## Finding a target lattice parameter c for MgZnSe2 (R-3m) by varying the pressure

Here we search for the pressure that gives MgZnSe2 (R-3m) a lattice parameter c of 18.42 Å, with a tolerance of 0.01 Å, by running LDA calculations in CP2K 2026.2. Runs are available at 0, 0.5, 1 and 1.5 GPa and at no other settings.

We start at 0 GPa and get 18.50 Å.

The result is too high, and pressure usually shortens the lattice parameters. Following that, we choose 1 GPa for the next run and obtain 18.42 Å.

That is within the tolerance, and no further runs are needed.